## Selecting among crystals of space group P3m1 by maximum zone-centre phonon frequency without LO shift

The aim is to find, among 9 crystals of space group P3m1, a crystal whose maximum zone-centre phonon frequency without LO shift comes to 331 cm⁻¹ within 20 cm⁻¹. The maximum zone-centre phonon frequency without LO shift of one candidate at a time is calculated with PET-OMat-S in UPET. Earlier calculations give the mean nearest-neighbour distance of each candidate, and these values are listed in the following table.

| candidate | mean nearest-neighbour distance (Å) |
|---|---|
| AuGe2SbTe5 | 2.95 |
| MgSiAs2 | 2.41 |
| InAg2Au | 2.90 |
| Al6CoIr3 | 2.50 |
| NbSi2SnC2 | 2.03 |
| Pt2RhIr | 2.71 |
| Be2HgTe2S | 2.36 |
| TaVMoP3 | 2.45 |
| GaB5As3P3 | 2.05 |

Since earlier results for crystals of space group P3m1 show that those with a larger mean nearest-neighbour distance mostly have a lower maximum zone-centre phonon frequency without LO shift, the mean nearest-neighbour distance served as a guide in choosing the next candidate.

For AuGe2SbTe5, the first crystal tried, the result is 165 cm⁻¹.

The result is too low. A crystal with a smaller mean nearest-neighbour distance is chosen next, namely Pt2RhIr, with 2.71 Å, and the calculation gives 215 cm⁻¹.

Drawing a straight line through the two most recent results places the target near a mean nearest-neighbour distance of 2.15 Å. The nearest remaining candidate is GaB5As3P3 (2.05 Å), which yields 750 cm⁻¹.

According to a linear estimate based on the last two results, a mean nearest-neighbour distance of about 2.57 Å should meet the target. Of the remaining candidates, Al6CoIr3 lies closest at 2.50 Å, and the calculation returns 399 cm⁻¹.

For this search, the expected mean nearest-neighbour distance lay between 2.50 Å and 2.71 Å, as indicated by the results so far and by the rule used to choose candidates. Since no untried candidate has a mean nearest-neighbour distance in that window, the search was ended there. The closest value came from Al6CoIr3, at 399 cm⁻¹.